Mean nearest-neighbour distance of crystals that contain scandium: search for a target value

This search looked among 12 crystals that contain scandium for one with a mean nearest-neighbour distance of 1.9576 Å, within 0.0400 Å, calculating one candidate after another with PBEsol in VASP 6.6.1. The candidates, with their mean atomic mass as already known:

| candidate | structure | mean atomic mass (u) |
|---|---|---|
| Sc2GeTe4 | I-4m2 | 96.1 |
| CaSc2FeO6 | R-3 | 28.2 |
| ScAu2BiO4 | P-3m1 | 89.0 |
| Y2Sc2AlInN6 | P2/m | 41.1 |
| ScHfCu2 | P4/mmm | 87.6 |
| Sc2Fe17C3 | R-3m | 48.9 |
| La2LuScO6 | Pm | 59.4 |
| Sc2In3B3N8 | Pm | 36.2 |
| YSc8GaN10 | P2/m | 32.9 |
| LiScNbBiO6 | Pm | 45.0 |
| Sc2TaVO8 | I-4 | 37.5 |
| ScTlSeS | P2/m | 90.1 |

Earlier results for crystals that contain scandium showed that those with a higher mean atomic mass mostly had a larger mean nearest-neighbour distance. This guided the choice of candidates.

For ScAu2BiO4, the first candidate, the mean nearest-neighbour distance came out as 2.0737 Å. Since the value exceeded the target, ScHfCu2, with its lower mean atomic mass of 87.6 u, was taken next, giving 2.7591 Å. Against the rule of thumb, ScHfCu2 took the result further from the target. The mean atomic mass was clearly not the only factor, and the search continued. Since the value exceeded the target, Sc2In3B3N8, with its lower mean atomic mass of 36.2 u, was taken next, giving 1.7866 Å. A straight line through the last two results put the target at a mean atomic mass of about 45.2 u. Of the candidates left, LiScNbBiO6 came nearest, at 45.0 u, and gave 1.9703 Å. This one fell within the tolerance and was taken as the result of the search for 1.9576 Å.